Which of 11 crystals that contain hafnium has a density of 13.1 g/cm³, within 0.4 g/cm³? We calculate the density one candidate at a time with r2SCAN in the unnamed code. The table lists each candidate with its known mean atomic mass.

| candidate | structure | mean atomic mass (u) |
|---|---|---|
| HfTiTaN3 | P-3m1 | 74.89 |
| HfNi2Si2 | I4/mmm | 70.41 |
| ZrHfTi2O8 | Pm | 41.12 |
| Hf2Ir | I4/mcm | 183.07 |
| HfWSiGe | Pmmm | 115.76 |
| HfTiWC | P-6m2 | 105.55 |
| Zr3HfN4 | Cmmm | 63.52 |
| Hf3GeO8 | P312 | 61.34 |
| HfNb3CN3 | Pm-3m | 63.91 |
| ZrHf2AlN | Cmc2_1 | 97.84 |
| HfCd2SnO6 | C2/m | 61.80 |

The choice of the next candidate follows a trend seen in earlier results for crystals that contain hafnium: a higher mean atomic mass mostly accompanies a higher density.

We start with Zr3HfN4, which gives 8.8 g/cm³.

The result falls short of the target. We turn to HfWSiGe, whose mean atomic mass is higher at 115.76 u, and obtain 11.8 g/cm³.

To raise the result, the search moves to a higher mean atomic mass with Hf2Ir (183.07 u), which gives 15.3 g/cm³.

Outcome of the search: no match. The guiding rule and the data so far call for a mean atomic mass between 115.76 u and 183.07 u. No untried candidate lies in this window. Across three runs, the closest value, 11.8 g/cm³, was obtained for HfWSiGe.